### Screening crystals that contain sodium by band gap

This search looks for a band gap of 3.615 eV, within 0.100 eV, among 13 crystals that contain sodium, calculating one candidate at a time with LDA in CP2K 2026.2.

The formation energy of every candidate is known from earlier calculations:

```
candidate   structure  formation energy (eV/atom)
NaBF4            Cmcm                      −3.128
Na3In2CoO6       C2/m                      −1.735
Na3YIn2S6        C2/m                      −1.341
Na6GeSe         P-6m2                      −0.366
NaGaSeS           R3m                      −0.841
NaGaSi         P4/nmm                      −0.027
Na4SeSO8         F222                      −1.759
K5Na3S4         P-43m                      −1.138
NaBiO3            R-3                      −1.237
K3Na5S4         P-43m                      −1.125
Na2SeO4          Fddd                      −1.464
Na2MgSe2         Ibam                      −1.093
Na2Mn2CS         P4mm                      −0.219
```

Earlier results for crystals that contain sodium show that a higher formation energy mostly goes with a smaller band gap. This guides the choice.

1. Candidate one is Na2MgSe2, at 1.921 eV.
2. Below the target. Next is Na4SeSO8, whose formation energy is lower at −1.759 eV/atom, giving 3.637 eV.

The search ends here. This crystal meets the target of 3.615 eV.